Among 13 films with (001) faces, which one has an electron affinity of 1.0 eV to within 0.2 eV? I find out by calculating candidates one by one with HSE06, in VASP 6.6.1. Before these calculations I relaxed the crystal structures with a different method, PBEsol.

I list the band gap of each candidate as found in earlier calculations.

| candidate | crystal structure | film | band gap (eV) |
|---|---|---|---|
| SiO2(001) | P4_32_12 | 7.0 Å | 5.2 |
| ZrO2(001) | P4_2/mnm | 9.7 Å | 5.4 |
| Ge2SnO6(001) | C2/c | 10.6 Å | 2.8 |
| Cs2RbBr3(001) | – | 10 Å, Cs at the surface | 5.3 |
| KF(001) | rock salt | 10.6 Å | 6.7 |
| PbTe(001) | rock salt | 19.3 Å | 1.4 |
| SiGeSn(001) | C2/m | 5.3 Å, H-capped | 2.0 |
| Ti3SeO5(001) | – | 14 Å, Se at the surface | 2.6 |
| PbF2(001) | – | 8 Å, Pb at the surface | 5.7 |
| Si3Ge2(001) | C2/m | 10.6 Å, H-capped | 1.9 |
| PtP2(001) | Pa-3 | 5.7 Å | 1.0 |
| CdAs(001) | Pbca | 8.0 Å | 1.5 |
| La2O3(001) | P-3m1 | 6.0 Å | 5.2 |

I choose candidates with the help of earlier results for films with (001) faces: in these, the band gap and the electron affinity mostly move in opposite directions, so a larger band gap points to a smaller electron affinity.

I start with SiO2(001) and obtain 4.1 eV.

That is too high, so I turn to a crystal with a larger band gap: PbF2(001), whose band gap is 5.7 eV. It gives 1.7 eV.

The value exceeds the target. Next comes KF(001), with a larger band gap of 6.7 eV, and it gives 0.8 eV.

So this is the crystal the search was meant to find.